At which biaxial strain in the (001) plane does the mean nearest-neighbour distance of Hf2Ti3N5 (C2/m) reach 2.150 Å, within 0.001 Å? Calculations with SevenNet-0 in SevenNet 0.13.0 answer this. Calculations are available only at the following settings: -2.4, -1.6, -0.8 and 0 %.

We begin at 0 % and obtain 2.157 Å.

The value so far is too high. Since stretching a crystal usually moves its atoms apart, the next setting lies on the side that corrects this, and it is -0.8 %. It gives 2.151 Å. So -0.8 % is the setting we sought: it gives 2.151 Å, close enough to 2.150 Å.